Wanted is the pressure at which the volume per atom of GePbAsP (R3m) comes to 25.843 Å³, give or take 0.200 Å³. The answer comes from calculations with PBE+D3(BJ) in VASP 6.6.1. The available settings are limited to 0, 2, 4 and 8 GPa.

At 0 GPa, the first calculation gives 28.762 Å³. So far the value is too high. It is known that pressure lowers the volume per atom. This points to 4 GPa as the next setting. The result is 25.735 Å³. The target is met at 4 GPa, with 25.735 Å³. That took two runs. An exact value of 25.843 Å³ would lie at about 3.86 GPa, by interpolation between the runs.